We search 10 crystals with the rock-salt structure for a maximum zone-centre phonon frequency without LO shift of 287.6 cm⁻¹, allowing a deviation of 20.0 cm⁻¹. The calculations, one candidate at a time, use AM05 in Quantum ESPRESSO.

Before starting, we gather the volume per atom of each candidate from earlier calculations in the following table.

```
candidate,volume per atom (Å³)
LaTe,32.7
ZnTe,22.6
PbTe,33.7
BiTe,32.8
GaN,9.4
ZrN,11.8
CdTe,27.3
InN,12.6
ScN,11.2
HfN,11.4
```

The choice of candidates is guided by earlier results for crystals with the rock-salt structure, in which a larger volume per atom mostly comes with a lower maximum zone-centre phonon frequency without LO shift.

We begin the search with ZrN, obtaining a maximum zone-centre phonon frequency without LO shift of 497.9 cm⁻¹. The result lies above the target. Following the rule of thumb, we pick a crystal whose volume per atom is larger, namely ZnTe (22.6 Å³), and obtain 88.1 cm⁻¹. Since we are below the target, the next candidate should have a smaller volume per atom. We choose InN, whose volume per atom is 12.6 Å³, and get 269.9 cm⁻¹. That makes this crystal the one sought, and no further candidates need to be checked.